Target: a volume per atom of 9.158 Å³ for B2PN (P3m1), within 0.050 Å³. The share of P replaced by As is varied. Runs use LDA in VASP. Runs are available only at 0, 33.3, 66.7 and 100 %.

Starting at 0 % gives 8.540 Å³.

Since the first value was too low and came from an end setting, the search can only move one way. It moves to 33.3 %, which gives 8.835 Å³.

A linear estimate from the last two runs puts the target at about 70 %. The next run is at 66.7 %, the nearest setting. Result: 9.150 Å³.

This meets the target of 9.158 Å³. No further runs.